For ZnInPt (Imma), we look for the strain along [001] under uniaxial stress at which the transverse strain comes to -0.618 %, within 0.100 %. Each run is a calculation with PBEsol in VASP. Calculations are available only at the following settings: -2.4, -1.2, +1.2 and +2.4 %.

The search begins at -2.4 %, where the result is 1.183 %. The value so far is too high. Since a crystal that is stretched in one direction usually shrinks across it, the next setting should lie on the side this indicates, so we try +1.2 %. It gives -0.593 %. This is within the tolerance of the target, so the search ends here.